The task is to find the strain along [0001] under uniaxial stress at which AlInCdO4 (R3m) has a volume per atom of 12.78 Å³, within 0.01 Å³. Calculations with PBE in VASP provide the answer. Only the settings -2, -1, 0, +1 and +2 % are available for runs.

You start at 0 % and obtain 12.71 Å³. The current value is too low. From physics we know that stretching a crystal usually gives it more volume, so +2 % is the sensible next choice. It yields 12.78 Å³. That meets the target within the tolerance. The search ends here, after two runs.